### Finding the pressure that gives BaMnSb2 (I4/mmm) a chosen mean nearest-neighbour distance

Using PBEsol in VASP 6.6.1, we look for the pressure that brings the mean nearest-neighbour distance of BaMnSb2 (I4/mmm) to 2.962 Å, within 0.003 Å. The runs are restricted to 0, 1, 2, 3 and 4 GPa. No other settings can be used.

The first run, at 0 GPa, gives 2.996 Å. The value so far is too high. Since pressure usually brings the atoms closer together, the next run moves to 1 GPa, which gives 2.979 Å.

A linear estimate from the last two runs gives about 2.0 GPa. The nearest setting we can use is 2 GPa, and it yields 2.961 Å. The result lies within the tolerance, which ends the search after three runs.